Finding a crystal of the desired elastic constant C12 among crystals that contain arsenic

The question was which of 12 crystals that contain arsenic had an elastic constant C12 of 137 GPa, within 5 GPa. The elastic constant C12 was calculated with PET-OMAD-S in UPET, one candidate at a time.

Values of the mean nearest-neighbour distance, known for each candidate from earlier work, are given in the table below.

| candidate | structure | mean nearest-neighbour distance (Å) |
|---|---|---|
| AlGa2As3 | I-4m2 | 2.4549 |
| YAsO4 | I4_1/a | 1.8321 |
| Ga6AsPN4 | P3m1 | 2.0316 |
| GaB2SbAs2 | I-4m2 | 2.2075 |
| InAsO4 | I4_1/a | 1.8200 |
| AlIn4AsP4 | R3m | 2.5001 |
| Al3SbAsP | P3m1 | 2.4469 |
| In4SbAsP2 | I-42m | 2.6085 |
| Al6SbAs2P3 | P3m1 | 2.4142 |
| GaAlAs2 | P-4m2 | 2.4568 |
| In4AsP3 | I-42m | 2.5567 |
| CdSiAs2 | I-42d | 2.4336 |

For crystals that contain arsenic, earlier work had found that the elastic constant C12 tended to be lower when the mean nearest-neighbour distance was larger. This served as a guide in choosing candidates. A first calculation, for In4AsP3, gave an elastic constant C12 of 49 GPa. Too low a value led to Ga6AsPN4, whose mean nearest-neighbour distance of 2.0316 Å was smaller. The calculation gave 84 GPa. The value lay below the target. The next candidate therefore had a smaller mean nearest-neighbour distance: InAsO4, with 1.8200 Å, which gave 138 GPa. This result met the target of 137 GPa within the tolerance, so the crystal sought had been identified after three runs.